# Minimum direct gap among crystals of space group P-4m2

Question: which of 13 crystals of space group P-4m2 has a minimum direct gap of 2.215 eV, within 0.070 eV? The minimum direct gap is calculated with PBE in FLEUR MaX-R8.1, one candidate at a time. The geometries come from an earlier relaxation with r2SCAN.

Known beforehand: the mean atomic mass of every candidate.

```
candidate,mean atomic mass (u)
ZnCdSe2,83.93
GaAlP2,39.66
NbAlO4,30.65
YNbO4,40.97
GaAlSb2,85.06
Si3Ge,39.22
HfSnC2,80.31
LaNbO4,49.30
ScNbO4,33.64
SiGe3,61.49
Cd2TeSe,107.85
CdPbSe2,119.39
Si3Sn,50.74
```

In crystals of space group P-4m2, the minimum direct gap is mostly smaller where the mean atomic mass is higher. Earlier results show this, and we use it to choose. First candidate: GaAlP2, giving 1.691 eV. Too low. Next comes a crystal with a lower mean atomic mass, ScNbO4 (33.64 u). Result: 2.199 eV. That is close enough to 2.215 eV. This crystal is the answer.